For Si2GeO6 (C222), the biaxial strain in the (100) plane is varied until the strain normal to the plane comes to 2.206 % within 0.200 %. Runs use LAMMPS with rigid-ion Morse. Runs are possible only at -2, -1, +1 and +2 %.

The first run, at -1 %, gives 1.048 %. So far the value is too low. Given that a crystal that is stretched in a plane usually gets thinner across it, -2 % is run next and produces 2.125 %. The tolerance is met, which completes the search after two runs.